Search among crystals with the spinel structure for a target electronic permittivity

Among 9 crystals with the spinel structure, one with an electronic permittivity of 4.55, within 0.10, was sought. Each candidate was calculated in turn with PBEsol in VASP.

Values of the minimum direct gap from earlier calculations are given below for all candidates.

| candidate | minimum direct gap (eV) |
|---|---|
| Y2MgS4 | 1.69 |
| MgSc2S4 | 1.45 |
| Ag2WO4 | 1.45 |
| MgSc2O4 | 3.83 |
| Li2WO4 | 4.67 |
| MgAl2Se4 | 1.77 |
| Sc2CdO4 | 2.79 |
| Zn2SiO4 | 2.50 |
| Ga2CdO4 | 1.80 |

Earlier results for crystals with the spinel structure showed that those with a larger minimum direct gap mostly had a lower electronic permittivity. This guided the choice of candidates.

The calculation for Y2MgS4, taken first, gave 5.61. Since the value exceeded the target, Zn2SiO4, with its larger minimum direct gap of 2.50 eV, was taken next, giving 3.98. The value was below the target. A smaller minimum direct gap was needed, and Ga2CdO4, at 1.80 eV, gave 4.60. The crystal sought had been found, after three runs.